For CoSi2 (fluorite), we search for the share of Si replaced by Cd that gives a lattice parameter a of 5.60 Å, within 0.01 Å. Each run uses PET-OMat-S in UPET 0.3.1. We pick the answer from 0, 6.25, 12.5 and 25 %, because those are the only settings we can run.

Our first run uses 0 % and returns 5.36 Å. We begin at the edge of the range and get a value that is too low. This leaves one direction open, so we continue with 6.25 % and obtain 5.44 Å. Since the last step helps but is too small, we go on to 25 % and obtain 5.60 Å. That is close enough to the target of 5.60 Å, and the search ends.